**A beginner's guide to choosing among crystals that contain boron by density**

Using PBE in the unnamed code, we calculate the density of one candidate at a time, looking among 10 crystals that contain boron for one that gives 2.12 g/cm³ within 0.10 g/cm³. The table below gives the mean atomic mass of each candidate, which we know beforehand.

```
candidate,mean atomic mass (u)
ZrB2 (I4/mmm),37.61
BAs (WC type),42.87
Li3B (P6_3/mmc),7.91
BN (P2_1/m),12.41
BSe2 (P4/nmm),56.25
Al3WB2 (Cm),47.73
Al3BP4 (P-43m),26.96
B2AsH2 (P4/mmm),19.71
Zr2B3 (P-3m1),42.98
Sc2B5F (P-6m2),20.37
```

When we look at earlier results for crystals that contain boron, a higher mean atomic mass tends to go with a higher density. That gives us a sensible way to choose.

Our first calculation is for Al3WB2, with a result of 6.55 g/cm³. Too high. The next candidate should have a lower mean atomic mass, so we take BN, at 12.41 u, and get 2.72 g/cm³. We are above the target, so we go to Li3B, whose mean atomic mass of 7.91 u is lower. This gives 1.10 g/cm³. The search is now finished, and it has not found the crystal we were after. From the rule behind the search and the values computed so far, the mean atomic mass should fall between 7.91 u and 12.41 u. Checking the remaining candidates shows that none of them is in this range. The nearest result came from BN, at 2.72 g/cm³.